Starting from 12 films that contain indium, candidates were calculated one by one with PBE in VASP to find one with a surface energy of 0.618 J/m², within 0.020 J/m². The mean nearest-neighbour distance of each candidate was known from earlier calculations and is listed below.

```json
[
  {"candidate": "Mg5In(10-10)", "crystal structure": "P-62m", "film": "9.6 Å", "mean nearest-neighbour distance (Å)": 3.1206},
  {"candidate": "InCuTe2(11-20)", "crystal structure": "P3m1", "film": "8.8 Å", "mean nearest-neighbour distance (Å)": 2.6232},
  {"candidate": "InP(10-10)", "crystal structure": "wurtzite", "film": "10.9 Å", "mean nearest-neighbour distance (Å)": 2.5368},
  {"candidate": "Al4InAs2P3(11-20)", "crystal structure": "R3m", "film": "8.0 Å", "mean nearest-neighbour distance (Å)": 2.3931},
  {"candidate": "AlInCu2O4(010)", "crystal structure": "C2/m", "film": "4.6 Å", "mean nearest-neighbour distance (Å)": 1.8643},
  {"candidate": "AlIn2AsP2(100)", "crystal structure": "Imm2", "film": "8.3 Å", "mean nearest-neighbour distance (Å)": 2.4493},
  {"candidate": "Al2In3Sb3As2(11-20)", "crystal structure": "R3m", "film": "6.7 Å", "mean nearest-neighbour distance (Å)": 2.6592},
  {"candidate": "ScInN2(010)", "crystal structure": "C2/m", "film": "4.9 Å", "mean nearest-neighbour distance (Å)": 2.1985},
  {"candidate": "InSb(010)", "crystal structure": "Pmmn", "film": "9.0 Å", "mean nearest-neighbour distance (Å)": 3.0288},
  {"candidate": "Al3In2As3P2(11-20)", "crystal structure": "R3m", "film": "4.1 Å", "mean nearest-neighbour distance (Å)": 2.4143},
  {"candidate": "In2SbP(11-20)", "crystal structure": "P3m1", "film": "8.9 Å", "mean nearest-neighbour distance (Å)": 2.6287},
  {"candidate": "Ga2InSb2As(11-20)", "crystal structure": "P3m1", "film": "6.6 Å", "mean nearest-neighbour distance (Å)": 2.6218}
]
```

Among films that contain indium, a larger mean nearest-neighbour distance mostly went with a lower surface energy in earlier results, and the search made use of this. First, InSb(010) was calculated, giving 0.292 J/m². The result was below the target, and the next candidate was chosen with a smaller mean nearest-neighbour distance. This was Al2In3Sb3As2(11-20) (2.6592 Å), which gave 0.421 J/m². The straight line through the two latest results met the target at a mean nearest-neighbour distance of about 2.0948 Å, and ScInN2(010), at 2.1985 Å, was the nearest candidate left. It gave 2.130 J/m². From the last two results, a straight line pointed to a mean nearest-neighbour distance of about 2.6061 Å. The remaining crystal closest to this was Ga2InSb2As(11-20), with 2.6218 Å. Its result was 0.383 J/m². A linear estimate from the last two results placed the target near a mean nearest-neighbour distance of 2.5649 Å. The closest remaining candidate was InP(10-10), at 2.5368 Å, which gave 0.505 J/m². A straight line through the last two results put the target at a mean nearest-neighbour distance of about 2.4581 Å. Of the crystals left, AlIn2AsP2(100) came nearest (2.4493 Å), and it gave 0.605 J/m². The value was within the tolerance, so this crystal was taken as the result of the search.